# Screening crystals that contain sulfur by band gap

Which of 9 crystals that contain sulfur has a band gap of 1.2 eV, within 0.1 eV? To find out, I calculated the band gap with r2SCAN+SOC in the unnamed plane-wave code for one candidate after another. Each candidate's mean nearest-neighbour distance is known from earlier calculations and is given in the following table.

| candidate | structure | mean nearest-neighbour distance (Å) |
|---|---|---|
| GaCuS2 | I-42d | 2.294 |
| LiGaS2 | I-42d | 2.319 |
| PbS | zinc blende | 2.856 |
| CaCu2SiSeS3 | Cm | 2.264 |
| Lu3Sb2S | P-3m1 | 2.891 |
| ThSbS | P4/nmm | 2.897 |
| In2AgAuS4 | I-4 | 2.497 |
| CdS | wurtzite | 2.543 |
| In2S3 | Imm2 | 2.442 |

The choice of candidates follows earlier results for crystals that contain sulfur: there, those whose mean nearest-neighbour distance is larger mostly have a band gap that is smaller.

First I calculated In2AgAuS4 and got 0.2 eV. Too low. I picked CaCu2SiSeS3 next, with a smaller mean nearest-neighbour distance of 2.264 Å, and obtained 1.8 eV. From a linear estimate through the last two results, the target lies near a mean nearest-neighbour distance of 2.351 Å. The closest remaining candidate is LiGaS2, at 2.319 Å. It gave 3.6 eV. Against the rule of thumb, LiGaS2 took the value further from the target. The mean nearest-neighbour distance evidently does not decide everything, but I continued the search. Since the result was too high, the next candidate needed a larger mean nearest-neighbour distance. I chose In2S3, with 2.442 Å, and got 1.2 eV. That matches the target of 1.2 eV within the tolerance, which makes this crystal the one sought. The search took four runs.